### Finding the pressure that gives Lu2BiN (P4/nmm) the wanted density

Goal: find the pressure at which Lu2BiN (P4/nmm) has a density of 11.607 g/cm³, give or take 0.050 g/cm³. Method: SOGGA in VASP. The runs are limited to the following settings: 0, 2, 4 and 8 GPa.

Starting point 0 GPa, result 11.316 g/cm³.

Pressure raises the density. Given that the value is too low, 4 GPa is the sensible next setting, and it gives 11.827 g/cm³.

Drawing a straight line through the last two results puts the target near 2.3 GPa. I ran the nearest setting, 2 GPa, and got 11.583 g/cm³.

Good enough. The search ends here, after three runs in total.